The goal is a volume per atom of 14.22 Å³ for Ti5Si3C (P6_3/mcm), within 0.01 Å³. The setting varied is the biaxial strain in the (0001) plane. Calculations use CHGNet 0.3.0 in the chgnet package. The available settings are limited to 0, +0.5, +1 and +1.5 %.

The search starts at 0 %. The result is 14.12 Å³.
The current value is too low. It is known that stretching a crystal usually gives it more volume. The search therefore moves to +1 %, which gives 14.20 Å³.
The direction was right, but the step was too small. A run at +1.5 %, further along, follows. The result is 14.26 Å³.
The target of 14.22 Å³ lies between the results for +1 % and +1.5 %. These two settings are neighbours in the available range. Neither result is within the tolerance. The closest is +1 %, with 14.20 Å³. A straight line between the two results reaches the target at about +1.17 %.

Each run of the workflow has one row in the table below. The rows keep the order of the runs.

```
strain (%)  volume per atom (Å³)
0                          14.12
1                          14.20
1.5                        14.26
```